The question here is what pressure brings the minimum direct gap of Ge2Sn2Se3S (Pm) to 0.78 eV, to within 0.01 eV. Calculations with rev-vdW-DF2 in Quantum ESPRESSO answer it. Calculations were possible at 0, 1, 2, 3 and 4 GPa, and at no other settings.

Starting at 0 GPa gives 0.82 eV. The value from the first run is too high, and that run used the end setting of the range. So the only settings worth trying are on the opposite side. With 1 GPa the result is 0.78 eV. Close enough to the target of 0.78 eV. Done after two runs.